## Screening crystals that contain sulfur by formation energy

Among 10 crystals that contain sulfur, we seek one with a formation energy of -0.7411 eV/atom, allowing a deviation of 0.0200 eV/atom. Each candidate is calculated separately with r2SCAN, using GPAW 26.7.0. The table below gives the mean atomic mass of each candidate, which was already known before the search began.

| candidate | structure | mean atomic mass (u) |
|---|---|---|
| Li4SiGeS6 | P1 | 27 |
| Na4SeS5 | Cm | 33 |
| Pb4Te3S | C2/m | 155 |
| Li2S3 | Cmc2_1 | 22 |
| KPH2SO3 | Cm | 19 |
| HgPbS2 | P3m1 | 118 |
| AlInCdTe2S2 | C2 | 82 |
| AlAgSeS | Cc | 61 |
| TaNbS8 | P422 | 53 |
| Pb6TeSe3S2 | P2 | 139 |

Earlier results for crystals that contain sulfur show that those with a higher mean atomic mass mostly have a higher formation energy, and this guided the choice of candidates.

1. Calculating Li4SiGeS6 first yields a formation energy of -1.1284 eV/atom.
2. To bring the value up, the search turns to AlInCdTe2S2, which has a higher mean atomic mass of 82 u. Its result is -0.7496 eV/atom.

With this the search ended, since this crystal meets the target of -0.7411 eV/atom, after two runs in total.